## Pressure and the linear thermal expansion coefficient at 300 K of Li2S (antifluorite)

We seek the pressure at which Li2S (antifluorite) has a linear thermal expansion coefficient at 300 K of 8.36 ×10⁻⁶/K, within 0.60 ×10⁻⁶/K. The answer comes from PBE calculations in VASP. The available settings are 0, 5, 10, 15 and 20 GPa. No others can be used.

The first run, at 20 GPa, gives 6.97 ×10⁻⁶/K.

The search started from an extreme setting. That run gave a value that was too low. All remaining settings therefore lie on one side. The next choice was 15 GPa, which gave 8.58 ×10⁻⁶/K.

The result lies within the tolerance. No further runs are needed.

The runs suggest, by interpolation, that 8.36 ×10⁻⁶/K is reached exactly at about 15.68 GPa.